The lattice parameter c of PtSn3P2 (P1) should reach 8.942 Å, within 0.003 Å. The share of P replaced by Ge needed for this is found from r2SCAN calculations in the unnamed plane-wave code. Calculations are available only at the following settings: 0, 8.33, 12.5 and 25 %.

The first run, at 0 %, gives 8.887 Å. A value that is too low at an extreme setting leaves one direction open. The search moves to 8.33 %, which gives 8.901 Å. The last step went the right way but not far enough, so the next run is at 12.5 %. It gives 8.907 Å. The last step fell short of the target, so the search continues to 25 %, which gives 8.940 Å. With this value inside the tolerance, the search is complete after four runs.